# Searching crystals that contain zirconium for a wanted maximum zone-centre phonon frequency without LO shift

The question: which of 12 crystals that contain zirconium has a maximum zone-centre phonon frequency without LO shift of 277.0 cm⁻¹, within 20.0 cm⁻¹? The maximum zone-centre phonon frequency without LO shift is calculated with PBEsol in the unnamed code, one candidate at a time.

For each candidate, the mean atomic mass is already known:

| candidate | mean atomic mass (u) |
|---|---|
| BaZrS3 (P6_3/mmc) | 64.9 |
| ZrNbO4 (C2/m) | 41.4 |
| ZrHfV2N4 (P4/mmm) | 53.5 |
| Zr2GaC (P6_3/mmc) | 66.0 |
| ZrVMo2 (P2/m) | 83.5 |
| Zr4Al2CN (P-3m1) | 55.6 |
| BaCaZr2O6 (I-42m) | 45.6 |
| ZrNbPb2O6 (P4/mmm) | 69.5 |
| ZrNbN2 (P4/mmm) | 53.0 |
| ZrHfO4 (C2/m) | 55.6 |
| ZrZn4As2P2 (P4/mmm) | 62.7 |
| ZrNbMo2N4 (P4/mmm) | 54.0 |

For crystals that contain zirconium, mean atomic mass and maximum zone-centre phonon frequency without LO shift tend to move in opposite directions. A higher mean atomic mass mostly means a lower maximum zone-centre phonon frequency without LO shift. This trend steers the search.

The search begins with ZrNbN2, which gives 533.2 cm⁻¹. Above the target, so we move to a higher mean atomic mass. ZrNbPb2O6 (69.5 u) yields 676.2 cm⁻¹. The rule of thumb does not hold for ZrNbPb2O6. Its result moved away from the target. Clearly, the mean atomic mass is not the only factor. We are above the target. We pick a crystal with a higher mean atomic mass. That is ZrVMo2, with 83.5 u, and it gives 269.7 cm⁻¹. This crystal is the one sought. The search took three runs.